The question is which share of Co replaced by Ir brings the Poisson's ratio of CoSn (P6/mmm) to 0.2611, within 0.0010. Calculations with r2SCAN in the unnamed code answer it. The available settings are 0, 33.3, 66.7 and 100 %. No others can be run.

First setting: 66.7 %. Result: 0.2826. The value exceeds the target. One run cannot show which way to go. A second run at 33.3 % gives 0.2743. The last step helped but fell short. At 0 %, further along, the result is 0.2616. The value falls inside the tolerance. The search took three runs in all.